## Finding the strain along [0001] under uniaxial stress that gives Mo2As2O (R-3m) a chosen volume per atom

Suppose we need the volume per atom of Mo2As2O (R-3m) to be 20.11 Å³, within 0.04 Å³. We find the strain along [0001] under uniaxial stress that achieves this by calculating with PBEsol in VASP 6.6.1 at one setting after another. Only a fixed set of settings is available for the runs, namely -1.5, 0, +1.5 and +3 %.

The first run, at 0 %, gives 19.55 Å³. The result so far is too low. Since stretching a crystal usually gives it more volume, the next setting should lie on the side that corrects this, so we ran +1.5 %, which gave 19.82 Å³. The last two runs define a straight line, and it meets the target at about +3.1 %. Since +3 % is the nearest setting we can use, we run there and find 20.09 Å³. This result meets the target within the tolerance, so we stopped the search at this point.